**Screening crystals that contain antimony by shear modulus**

Which of 14 crystals that contain antimony has a shear modulus of 26 GPa, within 1 GPa? We calculate the shear modulus candidate by candidate with MACE-MPA-0 in MACE 0.3.16.

The table below lists the mean nearest-neighbour distance of each candidate from earlier calculations.

| candidate | mean nearest-neighbour distance (Å) |
|---|---|
| AlIn2BSbAs3 (Cm) | 2.39 |
| GeSnBiSb3Te8 (Pm) | 3.00 |
| Ga5Sb4As (Imm2) | 2.61 |
| TlSbS3 (Pnma) | 2.63 |
| AlGa2SbAs2 (Pm) | 2.51 |
| Ba2Ca2BiSbS (I4mm) | 3.04 |
| MgGeSbAs (P1) | 2.55 |
| Sb2CS (P6_3/mmc) | 2.60 |
| Al2Ga3InSb6 (P3m1) | 2.70 |
| Al2In5Sb7 (R3m) | 2.78 |
| Ba3RhSbO7 (I4mm) | 2.20 |
| AlInSbP (P-4m2) | 2.55 |
| Mn3Co3Sb2As (P-62m) | 2.46 |
| AlGaIn2Sb2As2 (Fmm2) | 2.61 |

Among crystals that contain antimony, a larger mean nearest-neighbour distance has mostly gone together with a lower shear modulus in earlier results, and the search makes use of this.

1. The search opens with Al2In5Sb7. Its shear modulus is 18 GPa.
2. To raise the result, we pick Ga5Sb4As, whose mean nearest-neighbour distance is smaller at 2.61 Å. The calculation gives 26 GPa.

This crystal matches the target of 26 GPa, and the search stops after two runs.